Calculations with PBEsol in Quantum ESPRESSO are used to find the pressure at which InN (wurtzite) has an elastic constant C13 of 117.7 GPa, to within 1.0 GPa. No settings other than 0, 1.5, 3 and 6 GPa were considered in the runs.

A first run at 0 GPa gives 89.0 GPa.
A value that is too low was obtained in the first run, which used the extreme setting. Only one side is therefore left, and 3 GPa is run next, giving 103.3 GPa.
From the last two runs, a straight line suggests about 6.0 GPa. The closest setting available is 6 GPa, which yields 117.6 GPa.
This is within the tolerance, and the search is ended.

All runs described above are listed below in the order in which they were made.

```
pressure (GPa)  C13 (GPa)
0                    89.0
3                   103.3
6                   117.6
```